Screening of crystals that contain germanium for a chosen band gap

Among 9 crystals that contain germanium, one with a band gap of 1.304 eV, within 0.100 eV, was sought by calculating candidates in sequence with VASP 6.6.1 and G0W0@PBE. I took the structures from an earlier relaxation with LDA.

Below, each candidate is listed with its mean atomic mass, which is already known.

| candidate | mean atomic mass (u) |
|---|---|
| TiSi3Ge4 (P-43m) | 53 |
| HfPtGe (half-Heusler) | 149 |
| Ge2TeS (Cm) | 76 |
| Si3GeO8 (C2/m) | 24 |
| GeO2 (P4_2/mnm) | 35 |
| TiGeC2 (P6_3mc) | 36 |
| SiGe (Pmm2) | 50 |
| Ge3SnO8 (C2/m) | 39 |
| TiPtGe (half-Heusler) | 105 |

Earlier results for crystals that contain germanium show that those with a higher mean atomic mass mostly have a smaller band gap, and I used this to guide the choice.

I began with Si3GeO8, which gave 6.938 eV.

As the result was above the target, the next candidate needed a higher mean atomic mass. TiPtGe, with 105 u, gave 1.305 eV.

This crystal is the one that was sought, and the search ended after two runs.